The aim was to find the strain along [0001] under uniaxial stress at which the Fermi velocity of AuPt (WC type) reached 6.95 ×10⁵ m/s, within 0.02 ×10⁵ m/s. This was answered with WC calculations in Quantum ESPRESSO. These calculations used structures relaxed previously with r2SCAN. Only the settings -1, -0.5, 0, +0.5 and +1 % were available for the runs.

At 0 %, the first run gave 7.18 ×10⁵ m/s. The result exceeded the target, but a single run gave no direction. A second run at +1 % gave 7.39 ×10⁵ m/s. A straight line through the last two runs reached the target at about −1.10 %. The nearest setting available, −1 %, gave 6.95 ×10⁵ m/s. The result fell within the tolerance, and no further runs were needed.